Among 12 films with (10-10) faces, I searched for one whose ionisation energy equals 4.94 eV to within 0.10 eV, using PBE calculations in Quantum ESPRESSO, one candidate at a time. For reference, the candidates and their band gap, known from earlier calculations, are:

```
candidate	crystal structure	film	band gap (eV)
SiC(10-10)	wurtzite	13.4 Å, H-capped	2.64
K2TiF6(10-10)	P-3m1	10.1 Å	4.81
CsCdBr3(10-10)	P6_3/mmc	20.5 Å	2.98
Al3GaIn2N6(10-10)	P31m	4.9 Å	0.74
Li4BrCl3(10-10)	–	14 Å, Br at the surface	4.82
Al4GaN5(10-10)	–	14 Å, Ga at the surface	2.45
NaNbS2(10-10)	P6_3/mmc	5.9 Å	0.21
CdS(10-10)	wurtzite	7.3 Å	1.60
Ca2PbF6(10-10)	P-3m1	10.4 Å	4.69
CdZnS2(10-10)	P6_3mc	3.5 Å	2.00
LiCl(10-10)	–	14 Å, Cl at the surface	5.78
CdSn2Te3(10-10)	P-3m1	7.8 Å	0.53
```

Earlier results for films with (10-10) faces show that those with a larger band gap mostly have a higher ionisation energy. I used this to guide the choice of the next candidate. Starting with CdS(10-10), I obtain 5.94 eV. The value is above the target. Moving to a smaller band gap, I calculated CdSn2Te3(10-10), whose band gap is 0.53 eV, and found 4.63 eV. A linear estimate from the last two points gives a band gap of about 0.78 eV, so I chose Al3GaIn2N6(10-10), whose band gap of 0.74 eV is the nearest among the remaining candidates. This gives 4.95 eV. That is within the tolerance of the target, and I stopped the search at this crystal.